At what biaxial strain in the (0001) plane does ZnSe (wurtzite) have a band gap of 1.880 eV, within 0.006 eV? This is determined by calculation, using r2SCAN in VASP. The crystal structures were relaxed beforehand with PBEsol. Runs are limited to -1, 0, +1 and +2 %, and no intermediate settings are available.

The initial run was made at 0 % and gave 2.007 eV. The result exceeds the target, but one run cannot show the trend. A second run at −1 % gives 2.011 eV. Wrong direction: the next run was therefore at +1 %, on the opposite side, and gives 1.988 eV. The change was in the right direction but insufficient, so we went on to +2 %, which gives 1.883 eV. That lies within tolerance, and no further runs are needed.